The aim is to find the pressure at which KLaTi2O6 (Amm2) has a lattice parameter b of 5.5427 Å, to within 0.0050 Å. Runs are made with MACE-MPA-0 in MACE. Only the following settings can be run: 0, 2, 4 and 8 GPa.

Starting at 8 GPa, the value comes out as 5.4819 Å.
Current value: too low. Because pressure usually shortens the lattice parameters, the search moves toward 2 GPa. Result: 5.5412 Å.
This is within the tolerance, so the search stops here.